**Choosing among crystals that contain rhodium by mean nearest-neighbour distance**

This example searches among 11 crystals that contain rhodium. The goal is a mean nearest-neighbour distance of 2.134 Å, within 0.030 Å. Each run calculates one candidate with PBEsol in the unnamed plane-wave code. We start from the mean atomic mass, which is known for all candidates:

```
candidate    structure  mean atomic mass (u)
AlRh         CsCl type                    65
CrRh3       Cu3Au type                    90
LaRh2      cubic Laves                   115
YRh2Ge2         I4/mmm                    88
K2RhF6           P-3m1                    33
Cu2RhIr           P3m1                   106
RhS2              Pa-3                    56
PtRhRu2         I4/mmm                   125
LaGa3Rh           I4mm                    90
Sr2RhO4         I4/mmm                    49
SrRh2      cubic Laves                    98
```

To choose, we look at earlier results for crystals that contain rhodium. There, a larger mean nearest-neighbour distance mostly goes with a higher mean atomic mass. First we calculate RhS2. This gives 2.305 Å. Too high. We move to a lower mean atomic mass and choose K2RhF6 (33 u). This gives 2.121 Å. This crystal meets the target of 2.134 Å. We stop after two runs.